Searching crystals of space group P6_3 that contain oxygen for a wanted maximum zone-centre phonon frequency without LO shift

The aim is to find, among 8 crystals of space group P6_3 that contain oxygen, one with a maximum zone-centre phonon frequency without LO shift of 768 cm⁻¹, within 2 cm⁻¹. We calculate the maximum zone-centre phonon frequency without LO shift for one candidate at a time with PBE in VASP. From earlier calculations, the candidates have the following values of mean nearest-neighbour distance:

```
candidate  mean nearest-neighbour distance (Å)
NaLiSO4                                   1.68
CsLiSO4                                   1.80
SnSiO4                                    1.68
KLiSO4                                    1.75
LiIO3                                     1.89
LiAgSO4                                   1.70
RbLiSO4                                   1.78
SiGeO4                                    1.64
```

Among crystals of space group P6_3 that contain oxygen, a larger mean nearest-neighbour distance has mostly gone with a lower maximum zone-centre phonon frequency without LO shift in earlier results, and the search uses that as a guide.

First up is LiAgSO4. Its maximum zone-centre phonon frequency without LO shift comes out at 1123 cm⁻¹.

Since that is too high, we pick LiIO3, whose mean nearest-neighbour distance is larger at 1.89 Å. Its result is 768 cm⁻¹.

That fits, so the search stops with this crystal.